The share of Al replaced by In at which the transverse speed of sound of AlFeCo2 (Heusler) reaches 4.06 km/s, within 0.06 km/s, is determined from r2SCAN calculations performed with the unnamed plane-wave code. The search was confined to the discrete settings 0, 33.3, 66.7 and 100 %.

The first run, at 100 %, gives 2.86 km/s.

The value from the first run at an extreme setting was found to be too low, which left settings on one side only. 33.3 % was taken next and gave 3.57 km/s.

The previous step brought the value closer to the target without reaching it. Continuing to 0 % gives 4.03 km/s.

With this value, the target of 4.06 km/s is reached within the tolerance after three runs, and the search was stopped.